**Finding the share of S replaced by Se for a set transverse speed of sound in BaS (rock salt)**

This entry finds the share of S replaced by Se at which the transverse speed of sound of BaS (rock salt) reaches 2.117 km/s, within 0.020 km/s. Calculations with PBE in GPAW supply each value. Only the settings 0, 50, 75 and 100 % are available for this search.

At 0 %, the first calculation gives 2.433 km/s. The first result, from a setting at the end of the range, lies above the target. The remaining settings all lie on one side, and the search picks 75 % from them. This run returns 2.181 km/s.

By a linear estimate from the last two runs, the target lies at about 94 %. At the nearest setting, 100 %, the result is 2.110 km/s. This lies within the tolerance, so the search stops here.

The following table gives all runs in the order in which they were made.

```
share replaced (%)  transverse speed of sound (km/s)
0                                              2.433
75                                             2.181
100                                            2.110
```